We vary the share of W replaced by Ta for WB (I4_1/amd). The goal is a lattice parameter a of 3.1566 Å, within 0.0010 Å. The calculations use PET-OMat-S in UPET. The calculations can be done only at 0, 5, 12.5 and 25 %.

The first setting tried is 25 %. It yields 3.1673 Å.

The first run used the setting at one end of the range, and its result was too high. Only settings on one side of it are left. The next run uses 12.5 %. It gives 3.1561 Å.

The value lies within the tolerance. We stop after two runs.

An interpolation between the runs puts exactly 3.1566 Å at about 13.06 %.